Looking through crystals with the zinc-blende structure for the right lattice parameter a

We have 11 crystals with the zinc-blende structure and want one whose lattice parameter a is 5.830 Å, give or take 0.070 Å. The lattice parameter a is calculated with VASP 6.6.1 at the PBEsol level, one crystal at a time.

The mean atomic mass is already known for all the candidates. It is listed below.

| candidate | mean atomic mass (u) |
|---|---|
| ZrSi | 60 |
| SiC | 20 |
| MgS | 28 |
| SnC | 65 |
| CuI | 95 |
| LiO | 11 |
| YO | 52 |
| LuTe | 151 |
| ZnS | 49 |
| BaO | 77 |
| GeC | 42 |

For crystals with the zinc-blende structure, earlier results suggest that the lattice parameter a is mostly larger where the mean atomic mass is higher. This is our guide in choosing the next candidate.

Our first calculation is for CuI, and it gives 5.944 Å.

The result is above the target, so the next candidate should have a lower mean atomic mass. We choose BaO, with 77 u, and get 5.859 Å.

That falls within the tolerance, so the search among the crystals is complete.